### Finding the biaxial strain in the (001) plane that gives Hf2VN3 (P2/m) a chosen strain normal to the plane

Using MACE-MPA-0 in MACE 0.3.16, I searched for the biaxial strain in the (001) plane at which Hf2VN3 (P2/m) has a strain normal to the plane of -1.185 %, with a tolerance of 0.200 %. Because the available runs cover just -2.4, -1.2, +1.2 and +2.4 %, the question can only be answered to the resolution of these settings.

At +2.4 %, the first calculation gives -2.012 %.

It is known that a crystal that is stretched in a plane usually gets thinner across it. As the result up to this point was too low, this pointed towards -1.2 %, which gave 1.127 %.

A linear estimate from the last two runs puts the target at roughly +1.5 %, so the next run was at +1.2 %, the closest setting available. It gives -1.053 %.

As this falls within the tolerance, no further runs were needed.